We search 9 crystals of space group F-43m that contain cadmium for a maximum zone-centre phonon frequency without LO shift of 154.01 cm⁻¹. The tolerance is 4.00 cm⁻¹. Candidates are calculated one at a time with PET-MAD-S 1.6 in UPET 0.3.1.

Earlier calculations give the volume per atom of each candidate. The table lists these values.

| candidate | volume per atom (Å³) |
|---|---|
| LiIn2Cd | 22.35 |
| Na2CdSi | 20.44 |
| CaLaCd4 | 25.26 |
| BaLaCd4 | 27.44 |
| Mg2TlCd | 23.51 |
| SrLaCd4 | 26.30 |
| MgCdAuSn | 21.25 |
| LiCdAuSn | 19.02 |
| LiCdPdSn | 17.49 |

For crystals of space group F-43m that contain cadmium, volume per atom and maximum zone-centre phonon frequency without LO shift tend to move in opposite directions. A larger volume per atom mostly means a lower maximum zone-centre phonon frequency without LO shift. This trend steers the search.

The first candidate is LiCdAuSn. Its maximum zone-centre phonon frequency without LO shift comes out as 256.30 cm⁻¹.

Above the target, so we move to a larger volume per atom. CaLaCd4 (25.26 Å³) yields 173.16 cm⁻¹.

Drawing a straight line through the last two results gives about 26.70 Å³ for the volume per atom. Of those left, SrLaCd4 (26.30 Å³) is nearest: 155.37 cm⁻¹.

This is the crystal we were looking for. Its result matches the target, 154.01 cm⁻¹.